Our goal was a minimum optical phonon frequency of 300.57 cm⁻¹, within 0.70 cm⁻¹, for WS2 (single layer). The question was which biaxial strain in its plane gave this, and we found out by calculation with GFN1-xTB in tblite. We could only run calculations at -2, -1, 0, +1 and +2 %, so we limited the search to these settings.

At −1 %, the first calculation gave 311.63 cm⁻¹.

The value was above the target, but a single run did not show the direction to move in. We tried +1 % next and got 304.67 cm⁻¹.

A linear estimate from the last two runs put the target near +2.2 %. We used +2 %, the closest setting we could take, and obtained 300.46 cm⁻¹.

That result fell within the tolerance of the target, and we ended the search after three runs.

The following table summarizes each run described above, from the first to the last.

| strain (%) | min. optical phonon at Γ (cm⁻¹) |
|---|---|
| −1 | 311.63 |
| 1 | 304.67 |
| 2 | 300.46 |